**Search for a specified minimum direct gap among crystals of space group R3**

Which of 14 crystals of space group R3 has a minimum direct gap of 2.932 eV, to within 0.200 eV? To answer this, the minimum direct gap is calculated for individual candidates in turn, using HSE06 in VASP 6.6.1. The calculations were performed on structures that had been relaxed beforehand with PBE. The table below lists the known mean atomic mass for each candidate.

```
candidate,mean atomic mass (u)
BaSc2SnO6,44
LuAl2GaO6,39
LaGaBi2O6,72
CaSc2SnO6,34
Ga6SbAs4P,73
Ag6WSiO8,62
Sc2AlGaSe6,66
LuSc2AlO6,39
Y3ScO6,41
AlGa3O6,33
Mg2ZrHfS6,51
Li2NbBiO6,41
Ag6MoSiO8,56
Hf3Si3N8,52
```

Within crystals of space group R3, earlier results show a smaller minimum direct gap for most of those with a higher mean atomic mass. This serves as a guide in choosing among the candidates.

Starting with AlGa3O6, the calculation yields a minimum direct gap of 4.928 eV.

With the result too high, a candidate with a higher mean atomic mass is selected, namely Mg2ZrHfS6 at 51 u. It yields 2.940 eV.

After two runs, Mg2ZrHfS6 is found to meet the target, with 2.940 eV.